Task: find the strain along [1-100] under uniaxial stress that brings the mean nearest-neighbour distance of SiC (R3m) to 1.8757 Å (tolerance 0.0010 Å). Method: MEAM, program: LAMMPS 22 Jul 2025. The set of settings for which results can be obtained is limited to -1.6, -0.8, 0, +0.8 and +1.6 %.

The first run, at 0 %, gives 1.8860 Å. The current result is too high. It is known that stretching a crystal usually moves its atoms apart. The search therefore moves to -1.6 %, which yields 1.8724 Å.

Target bracketed by -1.6 % and 0 %. Next run at -0.8 %: 1.8793 Å. The search ends without a match. The neighbouring settings -1.6 % and -0.8 % give results on either side of 1.8757 Å, and both lie outside the tolerance. The nearer of the two is -1.6 % (1.8724 Å). Linear interpolation places the target at about -1.22 %.

All runs are summarised below, in the order of execution.

| strain (%) | mean nearest-neighbour distance (Å) |
|---|---|
| 0 | 1.8860 |
| -1.6 | 1.8724 |
| -0.8 | 1.8793 |